We determine the biaxial strain in the (0001) plane at which the mean nearest-neighbour distance of PtSe2 (CdI2 type) reaches 2.5418 Å to within 0.0009 Å, using LDA calculations in SIESTA. The settings considered here are limited to 0, +0.75, +1.5 and +2.25 %.

The first calculation, at 0 %, gives 2.5241 Å. The present value is too low. Because stretching a crystal usually moves its atoms apart, the appropriate next setting is +1.5 %, and this yields 2.5356 Å.

A linear estimate from the two latest runs gives approximately +2.31 %. Running at the nearest available setting, +2.25 %, yields 2.5417 Å. The result agrees with 2.5418 Å to within the tolerance, so the search ends here, after three runs in total.